This section asks which of 14 crystals that contain rhodium reaches a mean nearest-neighbour distance of 2.459 Å, to within 0.010 Å. Candidates are calculated one by one with r2SCAN in the unnamed plane-wave code. For all candidates, the mean atomic mass is known in advance. It is listed in the following table.

| candidate | mean atomic mass (u) |
|---|---|
| SrRhAs (P6_3/mmc) | 88.5 |
| AlRh (P3m1) | 64.9 |
| RhIrMo6 (Pm-3) | 108.9 |
| Al10Cu3PtRh (Pm) | 50.6 |
| Al3CoRh (P3m1) | 48.6 |
| InRh (CsCl type) | 108.9 |
| TaPd3Rh5 (Imm2) | 112.8 |
| BaRh2As2 (I4/mmm) | 98.6 |
| NbNi2Rh (P4/mmm) | 78.3 |
| AlAgRhRu (F-43m) | 84.7 |
| Al6CoRh5 (Cmmm) | 61.3 |
| Ag3Rh (P-6m2) | 106.6 |
| V3Rh5 (Amm2) | 83.4 |
| RhAs2 (P2_1/c) | 84.3 |

For crystals that contain rhodium, earlier results link mean atomic mass and mean nearest-neighbour distance. Those with a higher mean atomic mass mostly have a larger mean nearest-neighbour distance. This relation guides the choice.

The first calculation is for BaRh2As2. It yields a mean nearest-neighbour distance of 2.643 Å. Since the result lies above the target, a crystal with a lower mean atomic mass is taken next: Al6CoRh5, at 61.3 u, which gives 2.535 Å. Since the result is too high, Al3CoRh is chosen next for its lower mean atomic mass of 48.6 u. It yields 2.457 Å. This crystal is therefore the one that was sought.